Finding the pressure that gives NaCl (rock salt) the longitudinal speed of sound we want

Here we're looking for the pressure that gives NaCl (rock salt) a longitudinal speed of sound of 5.3 km/s, within 0.1 km/s. The calculations are done with PBEsol in Quantum ESPRESSO 7.5. The runs are limited to 0, 2, 4 and 6 GPa, with nothing in between.

First try: 2 GPa, which gives 5.0 km/s.
We're under the target. To see which way things go, we try 4 GPa, and that gives 5.3 km/s.
That lands inside the tolerance around the target of 5.3 km/s, so we stop.